For Sr2TiNbO6 (P4/mmm), we seek the pressure giving a volume per atom of 12.190 Å³, with a tolerance of 0.020 Å³, from PBEsol calculations carried out in VASP. Calculations are available only at 0, 2, 4 and 6 GPa.

The first run, at 0 GPa, gives 12.434 Å³.

The value so far is too high. Since pressure lowers the volume per atom, the next run used 4 GPa, which gave 12.180 Å³.

With this, the search for 12.190 Å³ is complete after two runs.

Exactly 12.190 Å³ would follow at about 3.84 GPa, by interpolation between the runs.